Which of 10 crystals with the half-Heusler structure has an elastic constant C11 of 270.7 GPa (tolerance 6.0 GPa)? Candidates are evaluated sequentially with r2SCAN in the unnamed code.

The mean nearest-neighbour distance of the candidates, known from previous calculations, is listed below.

| candidate | mean nearest-neighbour distance (Å) |
|---|---|
| TiNiSi | 2.40 |
| LuAuSn | 2.86 |
| TiPdSi | 2.53 |
| LaPtBi | 3.00 |
| VFeBi | 2.55 |
| TiPtSi | 2.54 |
| DyPtBi | 2.91 |
| CoPtSi | 2.37 |
| AlGaAu | 2.61 |
| YPdBi | 2.90 |

Earlier results for crystals with the half-Heusler structure show that a larger mean nearest-neighbour distance mostly accompanies a lower elastic constant C11. This trend guides the choice of candidates.

The first calculation, for YPdBi, yields 138.8 GPa.

The result is too low. Next is a crystal with a smaller mean nearest-neighbour distance: VFeBi, with 2.55 Å. It gives 268.3 GPa.

This crystal meets the criterion. The search ends after two runs.